To find where the density of ZnS (zinc blende) equals 4.545 g/cm³ within 0.020 g/cm³, we vary the pressure and calculate each setting with PBEsol in VASP. We compute this quantity only at 0, 2.5, 5, 7.5 and 10 GPa.

The first run, at 0 GPa, gives 4.206 g/cm³. Because pressure raises the density and the present value is too low, we choose 2.5 GPa as the next setting. It gives 4.331 g/cm³. Drawing a straight line through the two latest results places the target at about 6.8 GPa. At the nearest setting, 7.5 GPa, we find 4.553 g/cm³. This result lies within the tolerance, and the search ends.